# Matching a desired formation energy across crystals that contain tin

Which of 14 crystals that contain tin has a formation energy of -2.205 eV/atom, within 0.090 eV/atom? The formation energy is determined for one candidate at a time with VASP using PBEsol.

Previous calculations have established the volume per atom for each candidate, and the table that follows gathers these results.

| candidate | volume per atom (Å³) |
|---|---|
| Si2GeSnS8 (Imm2) | 19.37 |
| Ca2Sn2Te3Se3 (Cm) | 29.60 |
| Hf5GaSn3 (P6_3/mcm) | 20.13 |
| Sn4Se3S5 (Cm) | 24.37 |
| Ag5Au3Sn8 (Pm) | 22.46 |
| Sn2Pb3Te3SeS (C2) | 29.99 |
| Si3Sn5 (R3m) | 28.83 |
| Sn2As2O7 (P2_1/c) | 16.71 |
| Sn2Sb2Te5 (Cm) | 32.28 |
| ZrNbSn2O6 (R3m) | 13.97 |
| Mg2AgSn2 (I4_1/amd) | 23.06 |
| YPd2Sn (Heusler) | 18.74 |
| Ag5Au4Sn3 (P3m1) | 18.52 |
| Sr2HfSnO6 (P4/mmm) | 13.58 |

Among crystals that contain tin, earlier results indicate that a larger volume per atom mostly goes together with a higher formation energy, which served as a guide in selecting the next candidate. The first candidate is Si3Sn5, whose formation energy comes out as 0.135 eV/atom. Too high a result leads next to Sr2HfSnO6, whose volume per atom of 13.58 Å³ is smaller, and the calculation gives -2.900 eV/atom. A straight line through the last two results puts the target at a volume per atom of about 17.07 Å³. Of the remaining candidates, Sn2As2O7 comes nearest with 16.71 Å³, and it gives -1.274 eV/atom. A straight line through the last two points indicates a volume per atom of about 14.92 Å³, and ZrNbSn2O6, whose volume per atom of 13.97 Å³ is the nearest among the rest, returns -2.264 eV/atom. This crystal is therefore the one that was sought, and the search ended there.